The question here is at which strain along [010] under uniaxial stress the transverse strain of SnSeS (C2/m) reaches −0.66 %, within 0.06 %. Calculations with PBE+D3(BJ) in GPAW 26.7.0 answer it. Since the calculations can only be done at -2, -1, +1 and +2 %, the question really comes down to which of these settings gets closest.

I started at +1 %, which gives −0.31 %.

The current result is too high, and a crystal that is stretched in one direction usually shrinks across it. Putting those two together, the next setting to try was +2 %. It gave −0.64 %. That is within the tolerance, so the search stops here.